## Looking among crystals that contain molybdenum for a given volume per atom

Question: which of the 12 crystals that contain molybdenum has a volume per atom of 11.67 Å³, within 0.20 Å³? I calculate the volume per atom with PBE in the unnamed plane-wave code, one candidate at a time.

The mean atomic mass is already known for every candidate:

| candidate | structure | mean atomic mass (u) |
|---|---|---|
| Ta2InMo | Heusler | 143 |
| Zr2NbMoC4 | C2/m | 52 |
| Ti2MoN3 | Immm | 39 |
| W2MoN3 | Immm | 84 |
| Nb4MoCN4 | R3m | 54 |
| Nb3Co7Mo3 | R3m | 75 |
| HfMoSi2C4 | P3m1 | 47 |
| Mo2SiGe | P2_1 | 73 |
| Ta3Mo3N4 | P4mm | 89 |
| AlWMo2N4 | Cm | 57 |
| MoN | P6_3/mmc | 55 |
| NbCo3Ir3Mo | Pm | 118 |

Among crystals that contain molybdenum, a higher mean atomic mass has mostly gone with a larger volume per atom in earlier results, so I let the mean atomic mass guide my choice.

1. I begin with Ti2MoN3 and get 9.75 Å³.
2. Too low, so next a crystal with a higher mean atomic mass: AlWMo2N4, at 57 u. It gives 12.52 Å³.
3. Linear estimate: a mean atomic mass of about 51 u. Among the remaining crystals Zr2NbMoC4 comes closest at 52 u. It gives 11.81 Å³.

This is the crystal sought. Search finished after three runs.